## Volume per atom of ZnCd4HgTe6 (Pm) tuned by strain along [010] under uniaxial stress

Aim of this series: the strain along [010] under uniaxial stress giving ZnCd4HgTe6 (Pm) a volume per atom of 32.97 Å³ within 0.02 Å³, found from runs with Stillinger-Weber in LAMMPS 22 Jul 2025. Runs were possible only at 0, +0.75, +1.5 and +2.25 %.

Run 1 was made at +0.75 % and gave 33.03 Å³.

Result too high. Because stretching a crystal usually gives it more volume, the search moved to 0 %, which returned 32.93 Å³.

The search ended without a match. The target, 32.97 Å³, lay between the results for 0 % and +0.75 %, two neighbouring settings, yet both missed it by more than the tolerance. 0 % came closest at 32.93 Å³. Linear interpolation put the target at roughly +0.30 %.